At which biaxial strain in the (0001) plane does the volume per atom of Al5In2Sb2As5 (R3m) reach 26.69 Å³, within 0.08 Å³? Calculations with PBE in VASP are used to answer this. Calculations are available at -2, -1, 0, +1 and +2 % and at no other settings.

The first run, at 0 %, gives 27.04 Å³.
The value so far is too high. Since stretching a crystal usually gives it more volume, the next setting is -1 %, which gives 26.64 Å³.
Since this falls within the tolerance, the search is complete.
By interpolation between the runs, a value of exactly 26.69 Å³ lies at about -0.87 %.